We want to find the biaxial strain in the (11-20) plane at which SiC (P6_3mc) has a volume per atom of 10.630 Å³, within 0.020 Å³. The runs are done with EDIP in LAMMPS 22 Jul 2025. Keep in mind that calculations are available only at -1.6, -0.8, 0, +0.8 and +1.6 %, so the answer has to be one of these settings.

We start at 0 % and obtain 10.377 Å³. So far the result is too low. Recall that stretching a crystal usually gives it more volume. Following that, we try +0.8 % next and obtain 10.498 Å³.

Fitting a straight line to the last two results suggests +1.67 %. Rounding to the nearest available setting, we run +1.6 % and get 10.617 Å³. This meets the target of 10.630 Å³ within the tolerance, so no further runs are needed.